Search over biaxial strain in the (100) plane for CoNi3Si4 (Pm). Goal: mean nearest-neighbour distance 2.2599 Å ± 0.0008 Å. Each run uses PBEsol in the unnamed plane-wave code. The available settings are limited to 0, +1, +2 and +3 %.

The search begins at +3 %, with a result of 2.2716 Å.

The last result was too high. Given that stretching a crystal usually moves its atoms apart, +1 % is chosen next. It yields 2.2596 Å. The result lies within tolerance. Total: two runs.